This search looks for the pressure that brings the minimum direct gap of SrMgSO (R3m) to 2.298 eV, within 0.010 eV, using PBEsol in SIESTA. The crystal structures had been relaxed with PBE before these calculations. Runs are possible only at 0, 4, 8, 12 and 16 GPa.

First run at 0 GPa gives 2.147 eV. The first run used an extreme setting and gave a value that is too low, so only settings on one side remain. Next is 8 GPa, which gives 2.299 eV. Target reached within the tolerance after two runs, so no further runs are needed. An interpolation between runs puts exactly 2.298 eV at about 7.95 GPa.